The aim here is a mean nearest-neighbour distance of 2.2455 Å for ScBAs2 (Cm), accurate to 0.0020 Å, and the setting to vary is the biaxial strain in the (001) plane. All runs use PET-MAD-S 1.6 in UPET 0.3.1. We should keep in mind that runs can only be made at the following settings: -3, -1.5, 0, +1.5 and +3 %.

Starting at +1.5 %, we find 2.2361 Å. The value so far is too low. Since stretching a crystal usually moves its atoms apart, the next setting should lie on the side this indicates, and so we take +3 %, which gives 2.2442 Å. That lies within the tolerance of the target, so the search ends here.